**Screening crystals of three elements for a chosen minimum direct gap**

We seek a crystal among 13 crystals of three elements with a minimum direct gap of 2.23 eV, within 0.30 eV. The minimum direct gap is computed for one candidate at a time. The calculations use G0W0@PBE in VASP 6.6.1. The crystal structures were relaxed beforehand with PBE+D3(BJ).

The mean atomic mass is known for all candidates. The table gives it.

| candidate | structure | mean atomic mass (u) |
|---|---|---|
| CrTeO6 | Pm | 34.4 |
| LaAlTe3 | P3m1 | 109.7 |
| AlPS4 | I222 | 31.0 |
| GaInS2 | Pm | 62.2 |
| TlSbO2 | P4mm | 89.5 |
| ZrPbN2 | P3m1 | 81.6 |
| MgH2O2 | P-3m1 | 11.7 |
| SiPCl | Ima2 | 31.5 |
| HfTiCl8 | P2 | 51.0 |
| In4Se3S | Pm | 91.0 |
| LiHO | R3m | 8.0 |
| SnNCl | P3m1 | 56.1 |
| PtSnS4 | P-3m1 | 73.7 |

For crystals of three elements, mean atomic masses and minimum direct gaps mostly move in opposite directions in earlier results. So a higher mean atomic mass points to a smaller minimum direct gap. The choice follows this rule.

HfTiCl8 is calculated first. Its minimum direct gap is 5.08 eV. This is too high. So a crystal with a higher mean atomic mass comes next. That is In4Se3S, with a mean atomic mass of 91.0 u. It gives 0.98 eV. Draw a straight line through the last two points. It meets the target near a mean atomic mass of 78.8 u. ZrPbN2 is closest, at 81.6 u, and yields 1.57 eV. A straight line through the last two results puts the target at a mean atomic mass of about 71.1 u. Among those left, PtSnS4 comes nearest, at 73.7 u. It gives 1.93 eV. This crystal meets the target of 2.23 eV. The search stops here.